Target: a band gap of 4.52 eV, within 0.20 eV, among 10 crystals of space group I-4. Candidates are calculated sequentially with PBE+D3 in GPAW. All structures were first relaxed with PBE and then used unchanged in the calculations.

The table below gives the known mean atomic mass of every candidate.

| candidate | mean atomic mass (u) |
|---|---|
| AlInCu2S4 | 50 |
| GeSn5C4 | 71 |
| MgZnCdHgTe4 | 114 |
| Al4As3PO16 | 26 |
| SiGeSn4C4 | 62 |
| BAsO4 | 25 |
| ZnCd2HgTe4 | 125 |
| SiO2 | 20 |
| Si5GeC4 | 26 |
| ZnIn2Te4 | 115 |

Earlier results for crystals of space group I-4 show that those with a higher mean atomic mass mostly have a smaller band gap, and this guides the choice of the next candidate. For the first candidate, Si5GeC4, the result is 0.91 eV. The last result is short of the target, so the search moves to SiO2, which has a lower mean atomic mass (20 u). It returns 5.66 eV. The result lies above the target. We therefore move to a higher mean atomic mass and try BAsO4 (25 u), which gives 4.56 eV. This crystal meets the target of 4.52 eV, which concludes the search after three runs.